Selecting one of the chlorine-doped crystals by its substitution energy

Among 13 chlorine-doped crystals, we look for one with a substitution energy of 2.884 eV ± 0.200 eV. Candidates are calculated one by one with PBEsol in the unnamed code. Each candidate's change in volume per atom is already available from earlier calculations, as shown here.

```
candidate     crystal structure                                                             defect  change in volume (%)
Zr2CN                      R-3m                                         Cl-doped, cell of 28 atoms                  3.17
GaP                 zinc blende                                         Cl-doped, cell of 32 atoms                  1.61
ZrTiPb2O6                  Pmm2                                         Cl-doped, cell of 40 atoms                  2.71
WN                      WC type                                         Cl-doped, cell of 36 atoms                  2.52
CaCu2O3                    Pmmn                                         Cl-doped, cell of 48 atoms                  2.41
CaF2                   fluorite                                         Cl-doped, cell of 48 atoms                  2.87
ThO2                     I4/mmm  Cl-doped, −2% biaxial strain in the (001) plane, cell of 24 atoms                  2.38
SrCaIr3O8                   R3m                                         Cl-doped, cell of 26 atoms                  5.54
ZnHgS2                   P6_3mc                                         Cl-doped, cell of 32 atoms                  2.66
Pt2TeSe2S                    Cm                                         Cl-doped, cell of 36 atoms                  0.76
Sc2SeO2                  I4/mmm                                         Cl-doped, cell of 25 atoms                 -0.20
ZrTa4C5                    R-3m                                         Cl-doped, cell of 40 atoms                  2.10
Ag2HgSnSe2S2                 C2                                         Cl-doped, cell of 32 atoms                  1.61
```

In earlier results on chlorine-doped crystals, the substitution energy was mostly higher for those with a larger change in volume per atom. This trend guides the choice.

The first calculation, for Cl-doped ZrTa4C5, gives a substitution energy of 2.080 eV. Since the value falls short of the target, we pick Cl-doped ZnHgS2, with a larger change in volume per atom of 2.66 %. Its result is 0.606 eV. Cl-doped ZnHgS2 goes against the rule of thumb, since its result lies further from the target. The change in volume per atom alone does not decide the outcome. Since the value falls short of the target, we pick Cl-doped CaF2, with a larger change in volume per atom of 2.87 %. Its result is 3.313 eV. The value is too high. Moving to a smaller change in volume per atom, we take Cl-doped ZrTiPb2O6, whose change in volume per atom is 2.71 %, and obtain 2.772 eV. This crystal is the match, and the search concludes.